# Matching a target effective electron mass across crystals that contain zinc

This page follows a search among 9 crystals that contain zinc for an effective electron mass of 0.37 mₑ, within 0.01 mₑ. Each candidate gets its own LDA calculation in SIESTA. A relaxation with PBEsol provides the crystal structures for these calculations. For each candidate, we already know the band gap from previous calculations. The table collects these values.

| candidate | band gap (eV) |
|---|---|
| K3ZnCl5 (I4/mcm) | 4.099 |
| Zn3PbTe4 (P6_3mc) | 0.326 |
| Rb3ZnCl5 (I4/mcm) | 4.136 |
| ZnCd2HgS4 (Cm) | 0.384 |
| MgZn6CdO8 (Cm) | 0.919 |
| Na3ZnCl5 (I4/mcm) | 3.477 |
| Zn2CdHgTe4 (P3m1) | 0.325 |
| ZnPbSe2 (P3m1) | 0.543 |
| ZnAl2S4 (spinel) | 2.303 |

We choose candidates using a trend from earlier results for crystals that contain zinc: where the band gap is larger, the effective electron mass is mostly larger.

We begin with Rb3ZnCl5 and obtain an effective electron mass of 0.39 mₑ. This is too high, so we move to a crystal with a smaller band gap: K3ZnCl5, with 4.099 eV. It gives 0.42 mₑ. Contrary to the rule of thumb, the value for K3ZnCl5 lies further off, so the band gap is not the whole story. We need a lower result, so we take Na3ZnCl5, with a smaller band gap of 3.477 eV. The calculation gives 0.37 mₑ. So this crystal is the one we look for, found after three runs.